The aim is the thickness of a film with (100) faces that brings the ionisation energy of MgSiO3 (C2/m) to 6.387 eV, within 0.009 eV. Calculations with PBEsol in GPAW 26.7.0 answer this. Runs exist for 5.2, 10.3, 15.5 and 20.7 Å and for no other setting.

A first run at 15.5 Å gives 6.570 eV. This exceeds the target, and a single point does not show which way to move. A run at 20.7 Å gives 6.572 eV.

The step was in the wrong direction. A run at 5.2 Å, on the opposite side, gives 6.384 eV. The result matches the target of 6.387 eV within tolerance, and no further runs are needed.